Calculations with HSE06@PBE in GPAW were used to establish the share of Cl replaced by F at which RbCl (rock salt) attained a band gap of 6.61 eV, with a tolerance of 0.05 eV. All crystal structures had been relaxed with PBEsol before these calculations. The grid of settings comprised 0, 25, 50, 75 and 100 % only.

At 100 %, the initial calculation yielded 7.79 eV.

Since the result from the extreme setting used first was too high, all remaining candidates lay on one side of it. The run with 50 % followed and yielded 6.59 eV.

With this result inside the tolerance, the search ended.

Interpolation between the runs placed exactly 6.61 eV at about 50.8 %.